Problem: for Ti3Sn (P6_3/mmc), which pressure brings the volume per atom to 16.620 Å³ within 0.070 Å³? Each trial is a PBEsol calculation in VASP 6.6.1. The available settings are limited to 0, 3, 6, 9 and 12 GPa.

The first run, at 0 GPa, gives 17.318 Å³. With the value too high and given that pressure lowers the volume per atom, the search moves to 6 GPa. Result: 16.581 Å³. Close enough to 16.620 Å³, within the tolerance. Done.